We seek, among 8 crystals of space group Cmm2, a crystal whose effective hole mass equals 0.16 mₑ to within 0.04 mₑ, calculating the effective hole mass of each candidate in turn with VASP using r2SCAN.

The band gap of each candidate is known from earlier calculations and is listed in the following table.

```
candidate	band gap (eV)
Zn3CdTe2S2	1.2
VCu3Se2S2	1.0
NbCu3Se2S2	1.6
TaCu3Se2S2	1.9
Sc3Al3Ga2As8	1.0
TiGeSn2O8	2.4
AlIn3Sb2P2	0.4
Mg3CdTe2S2	1.8
```

Among crystals of space group Cmm2, earlier results indicate that a larger band gap mostly goes together with a larger effective hole mass, which served as a guide in selecting the next candidate. The search starts with Mg3CdTe2S2, for which the calculation gives 0.50 mₑ. Too high a result leads next to Zn3CdTe2S2, whose band gap of 1.2 eV is smaller, and the calculation gives 0.29 mₑ. As the result exceeds the target, the search turns to a crystal with a smaller band gap, namely VCu3Se2S2 (1.0 eV), and obtains 0.63 mₑ. The value for VCu3Se2S2 departs from the target rather than approaching it, a reminder that the band gap is not the only factor involved. Because the last value is too high, AlIn3Sb2P2 is chosen next for its smaller band gap of 0.4 eV, yielding 0.14 mₑ. This value matches the target of 0.16 mₑ within the tolerance, so this crystal is the one sought.